### Pressure needed to reach a target lattice parameter a in Pd5Si3Ge2 (C2/m)

The task is to find the pressure at which Pd5Si3Ge2 (C2/m) has a lattice parameter a of 12.78 Å, to within 0.01 Å. The calculations use PET-OMAD-S in UPET 0.3.1. Keep in mind that runs exist only for 0, 2, 4 and 6 GPa, so the answer must be one of these settings.

We begin at 0 GPa, where the calculation gives 12.91 Å. Because pressure usually shortens the lattice parameters, a result that is too high tells us which side to search on. The next run uses 2 GPa and gives 12.86 Å. The last two results, joined by a straight line, reach the target at about 5.2 GPa. Taking the nearest available setting, 6 GPa, gives 12.78 Å. The value is within the tolerance, which completes the search after three runs.